### Selecting a crystal by elastic constant C12 from among crystals that contain aluminium

This workflow searches 13 crystals that contain aluminium for an elastic constant C12 of 107.9 GPa, accepting results within 5.0 GPa. Each candidate is calculated in turn with SevenNet-l3i5+D3(BJ) in SevenNet.

Values of formation energy from earlier calculations are available for all candidates:

```
candidate      structure  formation energy (eV/atom)
Al4GaP5              I-4                      −0.558
ScAl3O6               R3                      −3.192
AlGaO3               R32                      −2.500
Al4In4Sb4As3P        R3m                      −0.173
Sc4AlN5           I4/mmm                      −1.904
LaSc2AlO6             R3                      −3.427
Y2Al3GaIn2O12         R3                      −2.600
Al3In2P5             R3m                      −0.399
Y2ScAlN4           P-42m                      −1.477
ScAl2GaN4           P4mm                      −1.204
LaY2AlO6              R3                      −3.401
RbHf2AlS6         P4/mmm                      −1.342
LuAl3O6              R-3                      −3.169
```

The search draws on a trend seen in earlier results for crystals that contain aluminium, where a higher formation energy mostly comes with a lower elastic constant C12.

The search starts with LaSc2AlO6. Its elastic constant C12 comes out at 131.8 GPa. The result lies above the target. We therefore move to a higher formation energy and try Y2Al3GaIn2O12 (−2.600 eV/atom), which gives 161.9 GPa. Unexpectedly, Y2Al3GaIn2O12 moves the result away from the target, indicating that more than the formation energy is at work. Further candidates are therefore calculated. As the value exceeds the target, a crystal with a higher formation energy is chosen next. This is RbHf2AlS6, at −1.342 eV/atom, and the result is 54.3 GPa. Drawing a straight line through the two most recent results points to a formation energy near −1.969 eV/atom. We therefore try Sc4AlN5 (−1.904 eV/atom) and obtain 118.5 GPa. A linear estimate from the last two results suggests a formation energy of roughly −1.811 eV/atom. The nearest remaining candidate is Y2ScAlN4, at −1.477 eV/atom, which yields 110.7 GPa. At 110.7 GPa, the value for Y2ScAlN4 is within tolerance, completing the search after five runs.